## Screening crystals that contain cadmium for mean nearest-neighbour distance

Among 12 crystals that contain cadmium, one with a mean nearest-neighbour distance of 2.418 Å within 0.030 Å is sought. Candidates are calculated one after another using PBEsol in VASP.

For each candidate, the mean atomic mass is available in advance:

```
candidate,mean atomic mass (u)
ZrHfCd2O6 (P4/mmm),59.05
Zn2Cd3Hg5Te10 (P1),137.35
CdRhGe3 (I4mm),86.64
MgCdGe2O4 (R3m),43.25
CdGeS2 (Pm),62.29
Cd2GeSnAsP3 (P1),73.00
Zn5CdP4 (P-42m),56.32
Zn3Cd2O5 (I-4m2),50.10
Mg3Zn2CdO6 (P1),34.34
LiAlCd2Se4 (I-42m),71.83
InCd2Ag (F-43m),111.88
Cd3Hg3SeS5 (P3m1),98.19
```

The choice of candidates rests on a trend seen in earlier results for crystals that contain cadmium, where a higher mean atomic mass mostly comes with a larger mean nearest-neighbour distance.

The first candidate is MgCdGe2O4, with a mean nearest-neighbour distance of 2.034 Å. As the result falls short of the target, the next candidate has a higher mean atomic mass. This is CdRhGe3, at 86.64 u, which gives 2.577 Å. A straight line through the last two results places the target at a mean atomic mass of about 73.93 u. Of the remaining candidates, Cd2GeSnAsP3 comes closest (73.00 u) and gives 2.426 Å. This crystal thus meets the target of 2.418 Å within the tolerance and ends the search after three runs.